Using PET-OMat-S+D3(BJ) in UPET, we search for the biaxial strain in the (0001) plane that brings the volume per atom of WSeS (P6_3mc) to 18.44 Å³, accepting any result within 0.04 Å³. The setup allows runs at -1, 0, +1 and +2 % only, and nothing in between.

The first run, at 0 %, gives 18.71 Å³. Our current value was too high. Physics helps here: stretching a crystal usually gives it more volume. That fixes the side of the next setting, -1 %, and the run there gave 18.43 Å³. That meets the target of 18.44 Å³ within the tolerance, which ends the search after two runs. An interpolation between the runs puts the exact value of 18.44 Å³ at about -0.96 %.